Here we search 10 crystals of space group P-4m2 for a mean nearest-neighbour distance of 2.58 Å. The tolerance is 0.02 Å. We calculate one candidate after the other with PBE in the unnamed code. Each candidate comes with a known mean atomic mass, listed here:

```
candidate      mean atomic mass (u)
In6BiSb5                      125.6
MgZn2PbTe4                    109.1
Mn2Al2CoNiSi2                  42.2
Ga6BiSb5                      103.0
ZnHgTeS                       106.4
Cs2Pb2I3Cl3                   116.7
ZrHfO4                         55.6
Ge3Sn                          84.1
Hg2PbP2                       134.1
Tl6BiSb5                      170.3
```

Earlier results for crystals of space group P-4m2 link the two properties: a higher mean atomic mass mostly comes with a larger mean nearest-neighbour distance. This holds for crystals of space group P-4m2, and we use it to guide the choice.

1. Our first calculation is for MgZn2PbTe4. It gives 2.77 Å.
2. We are above the target. So we look for a lower mean atomic mass. Ge3Sn, at 84.1 u, gives 2.57 Å.

This is the crystal we were looking for.